We search 10 crystals that contain indium for a formation energy of −2.22 eV/atom, within 0.08 eV/atom, calculating one candidate at a time with PBE in VASP. Below, the mean atomic mass is listed for each candidate. These values are already known.

\begin{tabular}{lr}
\hline
candidate & mean atomic mass (u) \\
\hline
Sc2AlIn2BN6 (Cm) & 36.8 \\
NbInGe2O6 (Amm2) & 44.9 \\
Sc3In2N5 (R-3m) & 43.5 \\
AlGaIn2As3P (R3m) & 72.8 \\
Al2GaInN4 (Cm) & 36.8 \\
YGa2InO6 (P-3m1) & 43.9 \\
Hf9In14Fe6Co (Fm-3m) & 120.3 \\
InBi (CsCl type) & 161.9 \\
Sc3Zn2InO8 (Cm) & 36.3 \\
Li4Ga3InSe8 (R3m) & 61.5 \\
\hline
\end{tabular}

The choice of candidate follows a pattern seen earlier for crystals that contain indium. Where the mean atomic mass is higher, the formation energy is mostly higher as well.

The calculation for NbInGe2O6, the first candidate, gives −1.73 eV/atom.

The last value is too high. A lower mean atomic mass points to Sc3Zn2InO8, at 36.3 u, which gives −2.51 eV/atom.

The last value is too low. A higher mean atomic mass points to YGa2InO6, at 43.9 u, which gives −2.21 eV/atom.

Its value matches the target of −2.22 eV/atom within the tolerance, so this is the crystal the search looked for.